Search over biaxial strain in the (10-10) plane for a target maximum zone-centre phonon frequency without LO shift of GaCuO2 (R-3m)

The question addressed is at which biaxial strain in the (10-10) plane the maximum zone-centre phonon frequency without LO shift of GaCuO2 (R-3m) reaches 721 cm⁻¹, within 2 cm⁻¹. This is answered by HSE06 calculations in the unnamed code. For this question, results can be obtained at -0.5, 0, +0.5 and +1 % only.

A first run was made at 0 %, giving 730 cm⁻¹. As the value is too high and the direction could not yet be judged, a second run was carried out at -0.5 %. A value of 740 cm⁻¹ was obtained.

Drawing a straight line through the last two results gives about +0.45 % for the target. At +0.5 %, the nearest setting available, 720 cm⁻¹ was found. The result lies within the tolerance of the target, and no further runs are made. In total, three runs were required.